**Target density for ZrTiNb2N4 (R3m): a search over biaxial strain in the (0001) plane**

Using r2SCAN in VASP, I look for the biaxial strain in the (0001) plane at which ZrTiNb2N4 (R3m) reaches a density of 7.494 g/cm³, within 0.020 g/cm³. Available settings: -2, -1, 0, +1 and +2 %. Calculations at other settings are not possible.

The first run, at 0 %, gives 7.347 g/cm³. So far the result is too low. Because stretching a crystal usually lowers its density, the next run used -2 %. It gives 7.499 g/cm³. That is within the tolerance, so the search ends here.